Calculations with r2SCAN in GPAW were used to determine the thickness of a film with (110) faces at which Al2RhIr (P4/mmm) attains a density of states near the Fermi level of 0.439 states/eV per atom, within 0.010 states/eV per atom. Within this study, runs can be made at 4.2, 6.3, 8.4 and 10.5 Å and at no other setting.

We started at 8.4 Å, which gives 0.406 states/eV per atom. A second run at 6.3 Å, made because the first value was too low and the direction not yet known, yields 0.445 states/eV per atom. No further settings were tried, as this value falls within the tolerance. The search thus required two runs.